The aim is to find, among 15 crystals of space group Cm that contain sulfur, a crystal whose maximum zone-centre phonon frequency without LO shift is 336.7 cm⁻¹ within 9.0 cm⁻¹. Each candidate is calculated in turn with PET-OMat-S+D3(BJ) in UPET.

Each candidate's volume per atom is known from earlier calculations and appears in the following table.

```
candidate    volume per atom (Å³)
GaIn3Se3S                    27.3
As4Te3S3                     23.9
Mg4Te3S                      29.9
Sb2As2Te3S3                  25.5
W4TeSe6S                     20.3
WMo3Se2S6                    18.1
In6Te3Se2S                   31.8
ZrHf2SeS5                    22.1
Cd5SnSeS5                    25.9
Al4Se3S                      23.7
Ga3Se2S                      23.6
W2Mo2Te3S5                   20.9
In3Se2S                      28.3
Sc4Te3S3                     24.3
Al3Se2S                      23.6
```

The choice rests on earlier results for crystals of space group Cm that contain sulfur, in which a larger volume per atom mostly comes with a lower maximum zone-centre phonon frequency without LO shift. Calculated first, Sb2As2Te3S3 gives a maximum zone-centre phonon frequency without LO shift of 251.4 cm⁻¹. That is too low, so a crystal with a smaller volume per atom comes next: W2Mo2Te3S5, with 20.9 Å³. It gives 421.2 cm⁻¹. That is too high, so a crystal with a larger volume per atom comes next: Sc4Te3S3, with 24.3 Å³. It gives 324.7 cm⁻¹. A linear estimate puts the target near a volume per atom of 23.9 Å³, so As4Te3S3, the nearest remaining at 23.9 Å³, comes next. The result is 300.1 cm⁻¹. With As4Te3S3, the result moves away from the target despite its volume per atom. The rule of thumb is only a guide, and the search continues. Since the value is too low, ZrHf2SeS5 follows, with its smaller volume per atom of 22.1 Å³. The result is 330.6 cm⁻¹. It is therefore the crystal that was sought, and no further candidates need checking.